**Determination of the strain along [001] under uniaxial stress that yields a target volume per atom in Al4GaP4N (Imm2)**

At which strain along [001] under uniaxial stress does the volume per atom of Al4GaP4N (Imm2) attain 18.144 Å³, within a tolerance of 0.010 Å³? This question is addressed by PBEsol calculations in Quantum ESPRESSO. The set of settings at which runs were possible comprises -2, -1, 0, +1 and +2 % and no others.

We begin at +1 %, which gives 18.198 Å³. The current value is too high. As stretching a crystal usually gives it more volume, the appropriate next setting is 0 %, for which the calculation returned 18.139 Å³.

The result agrees with the target of 18.144 Å³ within the tolerance, which concludes the search. Between the runs, a value of exactly 18.144 Å³ is expected near +0.08 %.